Aim: among 9 crystals that contain palladium, find one with a mean nearest-neighbour distance of 2.7751 Å, within 0.0300 Å. Candidates are calculated one by one with SevenNet-l3i5 in SevenNet 0.13.0. The mean atomic mass is already known for each candidate:

| candidate | structure | mean atomic mass (u) |
|---|---|---|
| MnPd9Pt2 | P-3m1 | 116.9 |
| Cr6PdIr | P-6m2 | 76.3 |
| PdO2 | I4_1/amd | 46.1 |
| Al6Ni5Pd | C2/m | 46.8 |
| NiPdPt2 | Pmmm | 138.8 |
| NaScPd6O8 | Pm-3 | 52.2 |
| Fe3Co3Ni4Pd2 | Cm | 66.0 |
| MnCoNiPd | Pmmm | 69.7 |
| CuAg2PdSn2 | Immm | 103.9 |

For crystals that contain palladium, mean atomic mass and mean nearest-neighbour distance have mostly risen together in earlier results: a higher mean atomic mass, a larger mean nearest-neighbour distance. Candidates are picked accordingly.

For Cr6PdIr, calculated first, the result is 2.5013 Å.

Being below the target, this result points to a crystal with a higher mean atomic mass. CuAg2PdSn2, whose mean atomic mass is 103.9 u, gives 2.7934 Å.

This crystal is the one sought. Search complete.